# Finding the biaxial strain in the (10-10) plane that gives LiMoN2 (R3m) the wanted Fermi velocity

This entry searches for the biaxial strain in the (10-10) plane at which the Fermi velocity of LiMoN2 (R3m) is 2.956 ×10⁵ m/s, allowing 0.007 ×10⁵ m/s. PBE calculations in Quantum ESPRESSO 7.5 supply the values. Runs are possible only at the following settings: -1, 0, +1 and +2 %.

I start at +1 %, which gives 2.909 ×10⁵ m/s. Too low so far. Since a single run gives no direction, a second one follows at +2 %, with 2.862 ×10⁵ m/s. From the last two runs, a linear estimate gives 0.0 %. The closest setting available is 0 %, and it gives 2.955 ×10⁵ m/s. This meets the target of 2.956 ×10⁵ m/s within the tolerance, which ends the search.

Below is the full list of these runs, in the order in which they were run.

<table>
<tr><th>strain (%)</th><th>mean Fermi velocity (×10⁵ m/s)</th></tr>
<tr><td>1</td><td>2.909</td></tr>
<tr><td>2</td><td>2.862</td></tr>
<tr><td>0</td><td>2.955</td></tr>
</table>